The task is to find, among 13 crystals that contain selenium, a crystal whose volume per atom is 27.77 Å³, to within 0.60 Å³. Each candidate is calculated in turn with PBE in the unnamed code. The table below gives the known mean atomic mass of each candidate.

```
candidate            mean atomic mass (u)
CdSe4 (P-3m1)                       85.66
Ga2SnSe4 (I422)                     82.01
Zn4SeS3 (P-4m2)                     54.58
B2Se (Pmna)                         33.53
Ga4SeS (P4/mmm)                     64.99
Zr2Pd2Se (P6/mmm)                   94.85
Sb2Se (cubic Laves)                107.50
Si2Se (Pnnm)                        45.05
PbSe2 (fluorite)                   121.71
Nb2WSe5 (Cmcm)                      95.56
ScSbSe3 (P4/mmm)                    80.73
Mg4Se (P6/mmm)                      35.24
GaBiSe4 (P4mm)                      99.10
```

Earlier results for crystals that contain selenium show that those with a higher mean atomic mass mostly have a larger volume per atom, and this guides the choice of candidates.

We begin with ScSbSe3. Its volume per atom comes out as 26.49 Å³.

As the value falls short of the target, a crystal with a higher mean atomic mass is chosen next. This is CdSe4, at 85.66 u, and the result is 27.40 Å³.

This crystal therefore meets the target, and the search stops after two runs.